# The biaxial strain in the (10-10) plane at which InN (wurtzite) attains a prescribed density

At which biaxial strain in the (10-10) plane does InN (wurtzite) reach a density of 6.58 g/cm³, within 0.01 g/cm³? This is answered with PBE+D3 calculations in Quantum ESPRESSO 7.5. Only the settings 0, +1, +2 and +3 % are available for calculation.

Starting at 0 %, the result is 6.80 g/cm³. The search has so far given a value that is too high. We used the fact that stretching a crystal usually lowers its density to choose the next setting. That setting is +2 %. The result is 6.65 g/cm³. The last two runs, joined by a straight line, point to about +2.9 %. The closest available setting, +3 %, gives 6.58 g/cm³. This is within the tolerance. The search is complete.